**Finding the thickness of a film with (0001) faces that gives HfPd3 (P6_3/mmc) a chosen surface energy**

The question here is at which thickness of a film with (0001) faces the surface energy of HfPd3 (P6_3/mmc) reaches 1.599 J/m², to within 0.004 J/m². We answer it with PBE calculations in VASP. The runs are restricted to 7, 11.6, 16.3 and 20.9 Å. No other settings can be used.

At 11.6 Å, the first value obtained is 1.560 J/m².

This is below the target. With only one point, the direction is not yet clear, so we try 7 Å next, which gives 1.598 J/m². The result lies within the tolerance, which ends the search after two runs.